The aim is to find, among 9 tantalum-doped crystals that contain tellurium, one with a substitution energy of 2.11 eV, within 0.10 eV. Candidates are calculated one by one with r2SCAN+D3(BJ) in VASP. Earlier calculations provide these changes in volume per atom for the candidates:

```
candidate	crystal structure	defect	change in volume (%)
ZrHfTeS3	P3m1	Ta-doped, cell of 24 atoms	-1.942
WMoTeSe3	P3m1	Ta-doped, cell of 24 atoms	0.682
WMoTe2SeS	Cm	Ta-doped, cell of 24 atoms	0.459
TiTe2	CdI2 type	Ta-doped, cell of 27 atoms	0.293
HfTe2	CdI2 type	Ta-doped, cell of 27 atoms	-1.792
Zr2HfTe2Se2S2	C2	Ta-doped, cell of 27 atoms	-1.897
ZrTe2	CdI2 type	Ta-doped, cell of 27 atoms	-1.564
Hf4Te3Se3S2	P3m1	Ta-doped, cell of 36 atoms	-1.177
NbTe2	C2/m	Ta-doped, cell of 27 atoms	0.064
```

The choice draws on earlier results for tantalum-doped crystals that contain tellurium: there, a larger change in volume per atom usually comes with a lower substitution energy. First calculated is Ta-doped ZrHfTeS3: 2.63 eV. Above the target. Next is Ta-doped ZrTe2, whose change in volume per atom is larger at -1.564 %, giving 2.24 eV. By a linear estimate from the last two results, the target lies near a change in volume per atom of -1.438 %. The closest candidate left is Ta-doped Hf4Te3Se3S2 (-1.177 %), which yields 2.14 eV. With this result, the crystal sought is found after three runs.